We look for a crystal among 8 crystals that contain yttrium whose formation energy is -2.9368 eV/atom, to within 0.0900 eV/atom. Each candidate is calculated in turn with SevenNet-0, using SevenNet.

Each candidate's mean atomic mass, which is known beforehand, is given below.

| candidate | structure | mean atomic mass (u) |
|---|---|---|
| YRuBi | half-Heusler | 133 |
| Y3In2N5 | Immm | 57 |
| YGaO3 | I4/mcm | 41 |
| YNbO4 | Cmmm | 41 |
| YAlO3 | cubic perovskite | 33 |
| Y3AlO6 | Cmc2_1 | 39 |
| NaYZr2O6 | Amm2 | 39 |
| La2YAl3O9 | Cmmm | 39 |

Earlier results for crystals that contain yttrium show that those with a higher mean atomic mass mostly have a higher formation energy. This guides the choice of the next candidate.

1. The search begins with Y3In2N5. Its calculated formation energy is -0.9623 eV/atom.
2. Since the value is too high, the next candidate is YAlO3, with a lower mean atomic mass of 33 u. Its result is -3.2296 eV/atom.
3. Since the value is too low, the next candidate is YNbO4, with a higher mean atomic mass of 41 u. Its result is -2.9892 eV/atom.

The search is complete after three runs, with this crystal as the result.